Calculations with PBEsol in the unnamed code determine the thickness of a film with (100) faces that brings the ionisation energy of GaInAg2Se4 (I-4) to 5.697 eV within 0.002 eV. Only the settings 6, 9, 12 and 15 Å are available for runs.

At 15 Å: 5.701 eV.

The first run used the extreme setting, and its value was too high, so only settings on one side remain. Next is 12 Å, giving 5.696 eV.

This meets the target: 5.696 eV at 12 Å, reached in two runs.